Using SIESTA with PW91, candidates among 12 films with (001) faces are calculated one by one until one has an ionisation energy of 6.27 eV, within 0.20 eV. All calculations start from structures relaxed with PBEsol. From previous calculations, the band gap of each candidate is listed below.

| candidate | crystal structure | film | band gap (eV) |
|---|---|---|---|
| OsSe2(001) | Pa-3 | 8.9 Å | 0.26 |
| Al2Si2O7(001) | – | 9 Å, Al at the surface | 4.85 |
| TiO2(001) | C2/m | 18.8 Å | 2.55 |
| MgGeO3(001) | C2/c | 5.1 Å | 2.83 |
| AlGaSi2O7(001) | – | 9 Å, Ga at the surface | 4.16 |
| HfSO(001) | P2_13 | 8.5 Å | 2.13 |
| K3SbS4(001) | I-43m | 7.7 Å | 2.30 |
| YNbO4(001) | P2/c | 5.3 Å | 4.08 |
| NaClO4(001) | Cmcm | 14.2 Å | 5.67 |
| LiAlO2(001) | P4_12_12 | 4.7 Å | 3.57 |
| ScAlSi2O7(001) | – | 9 Å, Sc at the surface | 2.72 |
| ScN(001) | rock salt | 4.5 Å | 0.46 |

Among films with (001) faces, a larger band gap mostly goes with a higher ionisation energy, according to earlier results. The choice follows this.

The first calculation, for Al2Si2O7(001), gives 6.99 eV. To bring the value down, AlGaSi2O7(001) is chosen (band gap 4.16 eV, smaller). Result: 6.81 eV. A straight line through the last two results puts the target at a band gap of about 2.09 eV. Nearest among those left is HfSO(001) (2.13 eV), which gives 5.08 eV. By a straight-line estimate the target lies at a band gap of about 3.53 eV. Next is LiAlO2(001) (3.57 eV), the closest left: 6.17 eV. That matches. Search done after four runs.